# Protocol: finding a chosen density within a set of crystals that contain thallium

The density is to be calculated with LDA in GPAW, one crystal at a time, until one of 11 crystals that contain thallium is found with a value of 6.38 g/cm³, within 0.30 g/cm³. The mean atomic mass of each candidate is already known and is listed below.

| candidate | structure | mean atomic mass (u) |
|---|---|---|
| TlSe | I4/mcm | 141.7 |
| AlTlO2 | Fd-3m | 65.8 |
| CaTl3 | Cu3Au type | 163.3 |
| YTlTe2 | R-3m | 137.1 |
| InTlSe2 | I4/mcm | 119.3 |
| AlTlSe2 | I4/mcm | 97.3 |
| AlTlAsP | P3m1 | 84.3 |
| InTlTe2 | I4/mcm | 143.6 |
| GaTlAsP | R3m | 95.0 |
| LuTl3 | Cu3Au type | 197.0 |
| TlHg | CsCl type | 202.5 |

Earlier results for crystals that contain thallium show that those with a higher mean atomic mass mostly have a higher density. This guides the choice of the next candidate.

Candidate 1 is InTlSe2, giving 7.68 g/cm³. The value is too high, so the search turns to a lower mean atomic mass: AlTlSe2, at 97.3 u, gives 6.69 g/cm³. The straight line through the two latest results reaches the target at a mean atomic mass near 90.4 u, so GaTlAsP, at 95.0 u the nearest remaining choice, is calculated next. It gives 6.51 g/cm³. This crystal is the one that was looked for, so the search ends here.